A minimum direct gap of 5.74 eV is wanted, within 0.10 eV. The candidates are 9 crystals of three elements. Each is calculated in turn, with SCAN in GPAW 26.7.0. A separate method, PBE, was used earlier to relax the structures. The table below gives the known mean atomic mass of every candidate.

```
candidate	structure	mean atomic mass (u)
YAl3O6	R3	26.6
Mg2TeS	P3m1	52.1
Al2AsP	R3m	40.0
NaAsF6	R-3	26.5
K3ScI6	Fm-3m	92.4
HfGeO4	Cmmm	52.5
Al6As5P	P31m	47.3
YIn2N3	Immm	60.1
SrMg2As2	P-3m1	57.2
```

For crystals of three elements, earlier results indicate that a higher mean atomic mass mostly goes with a smaller minimum direct gap. The candidates are chosen with this in mind.

1. For YIn2N3, taken first, a minimum direct gap of 0.80 eV is found.
2. The result is too low. A lower mean atomic mass is therefore sought. YAl3O6 is chosen (26.6 u), and it gives 5.69 eV.

YAl3O6 gives 5.69 eV. This meets the target of 5.74 eV. The search took two runs.